Locating a chosen band gap within crystals that contain tin

Which of 12 crystals that contain tin has a band gap of 3.399 eV, within 0.100 eV? To answer this, I calculated the band gap of one candidate after another with LDA in VASP 6.6.1. Before these calculations, I relaxed all structures with r2SCAN+rVV10.

The table below gives the known mean atomic mass for every candidate.

```
candidate    structure  mean atomic mass (u)
NbSnPbC            R3m                 107.7
GeSnSeS             Pm                  75.6
Ca2GeSnF8         P4mm                  35.3
Pd4SnTe5Se5       P3m1                 105.1
PtSnSe2S2         C2/m                  89.3
WSnTeS3         P2_1/m                  87.7
Sn2SeS          Pmn2_1                  87.1
Si4Ge4Sn3C3        R3m                  56.8
GeSn6C5           P3m1                  70.4
CdSnS2           P-6m2                  73.8
Sr2GeSnF8         P4mm                  43.2
Ge3Sn5O8          Imm2                  58.7
```

In earlier results for crystals that contain tin, the ones whose mean atomic mass is higher mostly have a band gap that is smaller. This trend, which I apply only within crystals that contain tin, guided the choice.

For the first candidate, WSnTeS3, the calculation gives 0.000 eV.

Since the result falls short of the target, the next candidate has a lower mean atomic mass. I took Ca2GeSnF8 (35.3 u) and obtained 3.660 eV.

A linear estimate from the last two points gives a mean atomic mass of about 39.0 u, so I chose Sr2GeSnF8, whose mean atomic mass of 43.2 u is the nearest among the remaining candidates. This gives 3.627 eV.

The value is above the target. Moving to a higher mean atomic mass, I calculated Si4Ge4Sn3C3, whose mean atomic mass is 56.8 u, and found 0.000 eV.

I stopped the search at this point. The results and the search rule put the wanted mean atomic mass between 43.2 u and 56.8 u, but no untried candidate lies in this interval. Of the crystals I computed, Sr2GeSnF8 came closest, at 3.627 eV.